Finding the biaxial strain in the (001) plane that gives Al8Se5S3 (Pm) a set minimum direct gap

For Al8Se5S3 (Pm), we search for the biaxial strain in the (001) plane that brings the minimum direct gap to 1.84 eV. A result within 0.01 eV counts as a match. The method is HSE06@PBE, and the program is GPAW. The crystal structures were relaxed with PBE+D3(BJ) before these calculations. Only the following settings are possible for the runs: 0, +0.8, +1.6 and +2.4 %.

The first run is at +1.6 %. It gives 1.79 eV. This is below the target. We cannot yet tell which way to move. A second run at +2.4 % gives 1.73 eV. The last two runs give a linear estimate of about +0.93 %. The nearest available setting is +0.8 %. It gives 1.84 eV. So the target of 1.84 eV is met within the tolerance. It took three runs.